Our task is to find, among 11 crystals of space group P-6m2, a crystal with a formation energy of -3.5483 eV/atom, within 0.1000 eV/atom. Each candidate gets its own MACE-MPA-0+D3(BJ) calculation in MACE.

The table gives the mean atomic mass of each candidate, which we know from the start:

\begin{tabular}{lr}
\hline
candidate & mean atomic mass (u) \\
\hline
Hf2SO & 101 \\
MoTeSe & 101 \\
AlGaIn2S6 & 52 \\
In2TeSe & 109 \\
Ga2SeS & 63 \\
GaInTeSe & 98 \\
Lu2GaInO6 & 63 \\
Y2ScAlO6 & 35 \\
AlGaIn2Se6 & 80 \\
Y4As2S3 & 67 \\
Y2GaInS6 & 55 \\
\hline
\end{tabular}

Earlier results for crystals of space group P-6m2 show that those with a higher mean atomic mass mostly have a higher formation energy. We use that to pick which candidate to try. We start with Y4As2S3, and its formation energy comes out at -1.6332 eV/atom. The result is above the target, so we go for a lower mean atomic mass. With Y2ScAlO6, at 35 u, we get -3.6006 eV/atom. That matches what we want, so this crystal is our answer.